Matching a wanted minimum direct gap across crystals of space group Pmm2

Which of 11 crystals of space group Pmm2 has a minimum direct gap of 1.816 eV, within 0.060 eV? We calculate the minimum direct gap for one candidate at a time, with LDA in FLEUR. The geometries are those relaxed with PBEsol, not with the method used for the values. The table gives the known mean atomic mass of each candidate.

| candidate | mean atomic mass (u) |
|---|---|
| Cd4TeSe3 | 102 |
| Cd4Te3S | 108 |
| Ga4SbAsP2 | 67 |
| Al4SbAsP2 | 46 |
| SrCaAsI | 82 |
| KLaZr2O6 | 46 |
| Al4As3P | 45 |
| AlInAsP | 62 |
| BC2N | 12 |
| GaIn3AsP3 | 73 |
| SrCaPI | 71 |

The choice follows a trend from earlier results for crystals of space group Pmm2: a higher mean atomic mass mostly comes with a smaller minimum direct gap.

1. Candidate one is Cd4Te3S. The calculation gives 0.302 eV.
2. Below the target. Next comes AlInAsP, with a lower mean atomic mass of 62 u. It gives 0.911 eV.
3. This is too low. So we pick a crystal with a lower mean atomic mass: Al4As3P, with 45 u. It gives 1.314 eV.
4. Too low. BC2N has a lower mean atomic mass, 12 u. Its result is 1.833 eV.

This is the crystal we are looking for, so the search ends.